This entry records the search for the pressure at which the mean nearest-neighbour distance of LaScO3 (P3m1) reaches 2.1862 Å, within 0.0020 Å. Each run is a MACE-MPA-0 calculation performed in MACE. Calculations are available only at the following settings: 0, 4, 8 and 16 GPa.

The first run, at 8 GPa, gives 2.1765 Å.

So far the result is too low. It is known that pressure usually brings the atoms closer together. The search therefore moves to 4 GPa, which yields 2.1855 Å. With this result inside the tolerance, the search is complete after two runs.